**Determination of the strain along [001] under uniaxial stress at which W2MoO9 (Cmmm) attains a target transverse strain**

The strain along [001] under uniaxial stress at which the transverse strain of W2MoO9 (Cmmm) reaches -0.078 %, within 0.009 %, was sought by calculations at the PET-MAD-S 1.6 level with UPET. The accessible settings are restricted to -1.6, -0.8, +0.8 and +1.6 %, and no runs are possible at any other value.

The starting point was -0.8 %, for which 0.054 % was found. So far the result is too high. It is known that a crystal that is stretched in one direction usually shrinks across it. Accordingly, +0.8 % is chosen as the next setting, and -0.044 % is obtained. A linear estimate from the two most recent runs gives about +1.36 %. Since +1.6 % is the nearest available setting, it was used. The result was -0.078 %. The tolerance is met, and the search is concluded with three runs in total.